We have 13 crystals that contain arsenic to choose from. We want one with a Young's modulus of 101.0 GPa, give or take 2.0 GPa. Each candidate is calculated in turn with MACE-MPA-0 in MACE 0.3.16. Earlier calculations give the mean nearest-neighbour distance of each candidate. Here they are.

```
candidate     structure  mean nearest-neighbour distance (Å)
Ga7As3P4            R3m                                2.412
Al2Ga3Sb3As2         Cm                                2.550
AlGaIn2Sb3As       Amm2                                2.656
AlGa3InAs4N          Cm                                2.307
Ga2In2Sb3As          Pm                                2.675
Al2In2AsP3           Pm                                2.451
KBaFe4As4          C2/m                                2.526
Al5Sb2As3           R3m                                2.511
CoCuAs2P2           P-1                                2.289
In6SbAs4P            R3                                2.654
BAs            wurtzite                                2.090
Li4Fe4BiAs3        P4mm                                2.517
RbMg4As2P        P4/mmm                                2.780
```

Earlier results for crystals that contain arsenic link the two properties the opposite way: a larger mean nearest-neighbour distance mostly comes with a lower Young's modulus. This holds for crystals that contain arsenic, and we use it to guide the choice.

The first candidate is Li4Fe4BiAs3. Its Young's modulus comes out as 65.1 GPa.

We are below the target. So we look for a smaller mean nearest-neighbour distance. Ga7As3P4, at 2.412 Å, gives 101.5 GPa.

So the search ends here, after two runs. This is the crystal we wanted.